**Search among sheets that contain sulfur for a specified electron affinity**

The aim of this search is to identify, among 8 sheets that contain sulfur, one whose electron affinity equals 3.751 eV to within 0.040 eV. Each candidate was calculated individually with Quantum ESPRESSO at the PBE level. The structures employed here were taken from earlier relaxations performed with PBE+D3(BJ). Earlier calculations provide the band gap for every candidate. These values are collected in the following table.

| candidate | form | band gap (eV) |
|---|---|---|
| PtS2 | 3 layers | 0.58 |
| MoS2 | single layer | 1.79 |
| WS2 | single layer | 1.92 |
| MoSeS | 4 layers | 0.66 |
| Hf2TiS6 | 2 layers | 0.52 |
| HfSeS | 2 layers | 0.70 |
| Hf3Te2SeS3 | single layer | 0.16 |
| HfS2 | 3 layers | 1.16 |

Among sheets that contain sulfur, a larger band gap has in earlier results mostly gone with a smaller electron affinity. The selection of candidates was guided accordingly.

1. Starting with HfSeS, the calculated electron affinity is 5.034 eV.
2. The value lies above the target. The next candidate, MoS2, has a larger band gap of 1.79 eV and yields 4.130 eV.
3. Being above the target, this result points to a larger band gap. WS2, with 1.92 eV, was therefore calculated next and gives 3.755 eV.

Its value matches the target of 3.751 eV within the tolerance, so this is the crystal being looked for.